**Finding the biaxial strain in the (010) plane that gives PbZrO3 (Amm2) a set volume per atom**

Goal: a volume per atom of 13.811 Å³ ± 0.030 Å³ for PbZrO3 (Amm2), by varying the biaxial strain in the (010) plane. Calculations: LDA, CP2K. Runs are possible only at -1.6, -0.8, 0, +0.8 and +1.6 %.

A first run at 0 % yields 14.078 Å³.

The value is too high. Since stretching a crystal usually gives it more volume, the next setting is -0.8 %, which gives 13.944 Å³.

A straight line through the last two runs reaches the target near -1.59 %. The nearest available setting, -1.6 %, gives 13.810 Å³.

The target of 13.811 Å³ is met within the tolerance, and the search stops here.